PBE calculations in SIESTA are used to find the thickness of a film with (110) faces at which the density of states near the Fermi level of ZrRu (CsCl type) equals 0.658 states/eV per atom to within 0.010 states/eV per atom. The structures were not relaxed with the method used for these calculations. They come from an earlier relaxation with PBEsol. Runs are available at 6.9, 9.1, 11.4 and 13.7 Å and at no other settings.

At 13.7 Å, the starting point, the calculation yields 0.609 states/eV per atom. With the starting setting at the edge of what is available and its result below the target, the search can only proceed in one direction. It moves to 9.1 Å, where the calculation returns 0.750 states/eV per atom. With the target between the values at 9.1 Å and 13.7 Å, the next setting is 11.4 Å, inside that range, and it yields 0.664 states/eV per atom. That is within the tolerance, and the search stops here, after three runs in total.

The table below lists every run described above, in the order in which it was made.

```
thickness (Å)  DOS within 0.2 eV of the Fermi level (states/eV per atom)
13.7                                                               0.609
9.1                                                                0.750
11.4                                                               0.664
```